Which of 8 crystals that contain tungsten has a band gap of 1.1 eV, within 0.1 eV? We calculate the band gap for one candidate at a time. Each run uses PW91 in GPAW 26.7.0. Structure relaxation was done separately, with r2SCAN.

The mean atomic mass is already known for each candidate. The table lists it.

```
candidate  structure  mean atomic mass (u)
W3Mo5N8        P-3m1                 71.46
WPb2O5          C2/m                 84.78
PtIrWMo         Pmm2                166.77
WS3           P4/ncc                 70.00
WSe3          P4/ncc                105.19
PtIrRuW         Pmm2                168.05
WAs           I4_1md                129.38
WO3           P4/ncc                 57.96
```

Among crystals that contain tungsten, a higher mean atomic mass mostly goes with a smaller band gap. This is known from earlier results. It guides the choice of candidates. First comes PtIrRuW. The calculated band gap is 0.0 eV. This is too low. So we pick a crystal with a lower mean atomic mass: WSe3, with 105.19 u. It gives 0.6 eV. Too low. We move to a lower mean atomic mass and choose W3Mo5N8 (71.46 u). The result is 0.0 eV. W3Mo5N8 did not behave as the rule of thumb predicts. Its result moved away from the target. The mean atomic mass is only a rough guide. We go on. We are below the target. Next is WO3, with a lower mean atomic mass of 57.96 u. Its result is 1.1 eV. The tolerance is met. We have found the crystal we were looking for.